# Searching crystals that contain fluorine for a target minimum direct gap

The search is for a crystal among 11 crystals that contain fluorine whose minimum direct gap is 5.5 eV, within 0.2 eV. Candidates are calculated one at a time with PBE+U in GPAW. The crystal structures had been relaxed beforehand with PBEsol.

For all candidates, the mean atomic mass is known beforehand. It is listed below.

```
candidate  structure  mean atomic mass (u)
KNa2ScF6       Fm-3m                    24
CsKNiF6        F-43m                    38
LiTaF3           R-3                    49
KNa2IrF6       Fm-3m                    39
CsRbNiF6       F-43m                    43
KNa2TlF6       Fm-3m                    40
MnF2          rutile                    31
CsNaNiF6       F-43m                    37
FeF2          rutile                    31
KNa2AlF6       Fm-3m                    23
NiF2          rutile                    32
```

Since earlier results for crystals that contain fluorine mostly pair a higher mean atomic mass with a smaller minimum direct gap, the candidates are chosen accordingly.

For CsKNiF6, the first candidate, the calculated minimum direct gap is 2.6 eV. To raise the value, a crystal with a lower mean atomic mass is needed. KNa2AlF6, with 23 u, gives 5.3 eV. It is thus the crystal that was looked for.